We search 13 crystals that contain selenium for an elastic constant C11 of 175.8 GPa, allowing a deviation of 1.0 GPa. The calculations, one candidate at a time, use SevenNet-0+D3(BJ) in SevenNet 0.13.0. Before starting, we gather the formation energy of each candidate from earlier calculations in the following table.

```
candidate	formation energy (eV/atom)
InSe (R3m)	-0.501
Sb2As2Te5Se (R3m)	-0.115
In2Sb2Te5Se (R3m)	-0.262
Bi2TeSe (P3m1)	-0.292
BiSbTeSe2 (R-3m)	-0.289
Zn4TeSeS2 (P3m1)	-0.654
Sc2Sb2Te5Se (R3m)	-0.750
Ga3InSe4 (P3m1)	-0.544
GaInSe2 (R3m)	-0.516
Al4Te2SeS (P3m1)	-0.484
InSb3Te4Se2 (R3m)	-0.253
Th2SeN2 (I4/mmm)	-2.004
GaIn3Se3S (P3m1)	-0.529
```

Since earlier results for crystals that contain selenium show that those with a higher formation energy mostly have a lower elastic constant C11, we let the formation energy guide our choice.

As a first candidate we take GaInSe2, which gives 69.6 GPa.

Because the value is below the target, we look for a lower formation energy and take Th2SeN2 (-2.004 eV/atom). Its result is 176.4 GPa.

With this result the search is over, because this crystal is the one being sought.